Mean nearest-neighbour distance of CoPt3Si4 (P2_1/m) as a function of biaxial strain in the (010) plane

The biaxial strain in the (010) plane required for CoPt3Si4 (P2_1/m) to have a mean nearest-neighbour distance of 2.3687 Å, within a tolerance of 0.0007 Å, is found through a series of PET-OMAD-S calculations in UPET. Calculations are available only at the settings 0, +1, +2 and +3 %.

A first calculation at 0 % yields 2.3589 Å.

It is known that stretching a crystal usually moves its atoms apart. As the result so far is too low, the search moves to +1 %, where the value is 2.3633 Å.

The last two runs, joined by a straight line, point to roughly +2.2 %. At +2 %, the closest setting that can be used, the result is 2.3685 Å.

With the result inside the tolerance, the search is complete after three runs.